### Finding the thickness of a film with (010) faces that gives NaY2ScS4 (C2/m) the wanted density of states near the Fermi level

The question here is what thickness of a film with (010) faces brings the density of states near the Fermi level of NaY2ScS4 (C2/m) to 0.440 states/eV per atom, to within 0.006 states/eV per atom. Calculations with PBE in CP2K answer it. The settings we could run are 3.9, 5.8, 7.7 and 9.7 Å. Nothing in between was computed.

The first calculation, at 5.8 Å, gives 0.495 states/eV per atom. That's too high, and one run doesn't show which way to go, so the next is at 9.7 Å. It gives 0.426 states/eV per atom.

Since the target falls between 5.8 Å and 9.7 Å, I tried 7.7 Å in between and got 0.442 states/eV per atom. That meets the target of 0.440 states/eV per atom within the tolerance. The search is finished.